At which biaxial strain in the (0001) plane does the volume per atom of LaLuY2O6 (P3m1) reach 14.045 Å³, within 0.010 Å³? This section answers the question with PBE calculations in Quantum ESPRESSO. Calculations are available at -2.25, -1.5, -0.75 and 0 % and at no other settings.

We start at 0 %. This gives 14.132 Å³. To correct a value that is too high, we use the fact that stretching a crystal usually gives it more volume. This leads to −0.75 %, and the run gives 14.039 Å³. This is within the tolerance, so the search ends after two runs.